Here the goal is a formation energy of −2.41 eV/atom, to within 0.10 eV/atom, and the candidates are 15 crystals of space group C2. Using MACE-MPA-0 in MACE, we calculate them one at a time. We can start from earlier results, which give the following values of mean nearest-neighbour distance for the candidates.

| candidate | mean nearest-neighbour distance (Å) |
|---|---|
| ZrTaSi2Ge2 | 2.665 |
| Cd4CuAuSn4 | 2.764 |
| GePb2O6 | 1.955 |
| LaScSi2O7 | 1.748 |
| Mg2Zn3CdO6 | 2.008 |
| Mg2Ge2AsP3 | 2.409 |
| Al2Ga2In2SbAs5 | 2.544 |
| GaInAsP | 2.477 |
| Si3Ge | 2.370 |
| Mo3Si4Ge2 | 2.573 |
| Si4GeC3O16 | 1.487 |
| TiVSi3Ge | 2.534 |
| SiGeO4 | 1.658 |
| Al8Cu3Rh | 2.521 |
| Ti3Se2O4 | 1.947 |

The choice is guided by a pattern seen earlier in crystals of space group C2. Those whose mean nearest-neighbour distance is larger mostly have a higher formation energy.

The search begins with ZrTaSi2Ge2, giving −0.40 eV/atom. The result is above the target, so we turn to a crystal with a smaller mean nearest-neighbour distance, namely Ti3Se2O4 (1.947 Å), which gives −2.34 eV/atom. So this is the crystal we set out to find, and it took two runs to get there.